My aim was to find the pressure for which the volume per atom of AlInAsP (Pmm2) comes to 23.873 Å³ with an accuracy of 0.030 Å³. I did this with WC in SIESTA 5.4.2. I could only run the calculations at 0, 0.5, 1 and 1.5 GPa.

For a starting point I chose 0.5 GPa. This gave 24.110 Å³. The value so far was too high. Since pressure lowers the volume per atom, I moved to 1.5 GPa, which gave 23.785 Å³. I drew a straight line through my last two results, which crosses the target near 1.23 GPa. The nearest setting available was 1 GPa, giving 23.945 Å³. Neither 1 GPa nor 1.5 GPa gives a result within the tolerance of the target, although the target of 23.873 Å³ lies between their results and the two settings are neighbours. The best I could get was 23.945 Å³ with 1 GPa. A straight line between the two results reaches the target at roughly 1.22 GPa.

For reference, the table gives each of these runs in the sequence I ran them.

| pressure (GPa) | volume per atom (Å³) |
|---|---|
| 0.5 | 24.110 |
| 1.5 | 23.785 |
| 1 | 23.945 |